The question is at which biaxial strain in the (0001) plane the birefringence of LiO (P6_3/mmc) reaches 0.328, within 0.001. It is answered by calculations with PBEsol in VASP 6.6.1. At settings other than -1.5, -0.75, 0, +0.75 and +1.5 %, no runs could be done.

A first run is made at 0 %. It gives 0.335. This value is too high. Since a single run does not indicate in which direction to proceed, a second run is made at +1.5 %. It gives 0.322. A straight line through the last two runs reaches the target at about +0.81 %. The nearest available setting is +0.75 %, which gives 0.328. Since this value satisfies the tolerance, the search terminates after three runs.